Using VASP with LDA, I went through 8 crystals of space group P6/mmm one at a time to find one with a density of states near the Fermi level of 0.524 states/eV per atom, within 0.020 states/eV per atom. The geometries used here were relaxed with PBEsol first.

For reference, the mean atomic mass of each candidate, known beforehand:

```
candidate  mean atomic mass (u)
Zr                           91
Sc2Ta2Al3                    76
LaGa2                        93
TaB2                         68
SrAl2                        47
LaTiGa4                      78
LaTiPb4                     169
FeGe                         64
```

Earlier results for crystals of space group P6/mmm show that those with a higher mean atomic mass mostly have a higher density of states near the Fermi level as well. That guides which candidate to try.

I started with LaTiGa4, which gives a density of states near the Fermi level of 0.655 states/eV per atom.

Too high. Going to a lower mean atomic mass, I picked FeGe (64 u), which gives 0.905 states/eV per atom.

With FeGe, the result moved off target despite its mean atomic mass. The search goes on. Being above the target, the result points toward a lower mean atomic mass, so we calculate SrAl2 (47 u) and find 0.538 states/eV per atom.

That matches the target of 0.524 states/eV per atom, and the search is done after three runs.